The task is to find the biaxial strain in the (001) plane at which AlBN2 (Pm) has a band gap of 1.604 eV, within 0.020 eV, using LDA calculations in GPAW 26.7.0. The atoms sit where a prior relaxation with rev-vdW-DF2 placed them. The search is confined to -1.2, 0, +1.2 and +2.4 %, as these are the only settings at which runs can be made.

Starting at 0 %, the calculation gives 1.483 eV.

With the value too low and no direction yet known, the next calculation goes to +1.2 %. It returns 1.606 eV.

This lands close enough to the target of 1.604 eV, and the search stops there.